Screening crystals of space group Cmcm for a target heat capacity at 300 K

Task: among 12 crystals of space group Cmcm, find one with a heat capacity at 300 K of 21.1 J/(K·mol of atoms), within 0.3 J/(K·mol of atoms). Method: PET-OMAD-S. Program: UPET. One candidate per run.

Known mean atomic mass of the candidates:

```
candidate	mean atomic mass (u)
TiSi	38
K2AuSb	99
YGe	81
SrPb	147
ZrSi	60
VAlO4	24
CaGa	55
CaSn	79
Mg2Cd	54
SrCaZnN2	44
NbB	52
HfAl	103
```

For crystals of space group Cmcm, earlier results link mean atomic mass and heat capacity at 300 K. A higher mean atomic mass mostly comes with a higher heat capacity at 300 K. The choice below follows this. The first candidate, Mg2Cd, gives 25.1 J/(K·mol of atoms). The last result is too high, so the search moves to a lower mean atomic mass. VAlO4 (24 u) gives 17.2 J/(K·mol of atoms). A straight line through the last two results puts the target at a mean atomic mass of about 39 u. Of the candidates left, TiSi comes nearest with 38 u, and it gives 21.3 J/(K·mol of atoms). This crystal is the one sought. The search ends.